# Finding the biaxial strain in the (11-20) plane that gives ScGaO3 (P6_3/mmc) a chosen mean nearest-neighbour distance

For ScGaO3 (P6_3/mmc), we want the biaxial strain in the (11-20) plane that gives a mean nearest-neighbour distance of 1.969 Å within 0.002 Å. Calculations with LDA in CP2K settle this. The set of possible settings is limited to -2.4, -1.2, 0, +1.2 and +2.4 %.

The first run, at -2.4 %, gives 1.929 Å. The value so far is too low. Since stretching a crystal usually moves its atoms apart, the next run uses 0 %, which gives 1.954 Å. A linear estimate from the last two runs puts the target near +1.4 %. We run at +1.2 %, the closest setting available, and get 1.961 Å. A straight line through the last two runs reaches the target at about +2.6 %. The nearest available setting is +2.4 %, which gives 1.970 Å. That meets the target: at +2.4 %, the result is 1.970 Å, after four runs in all.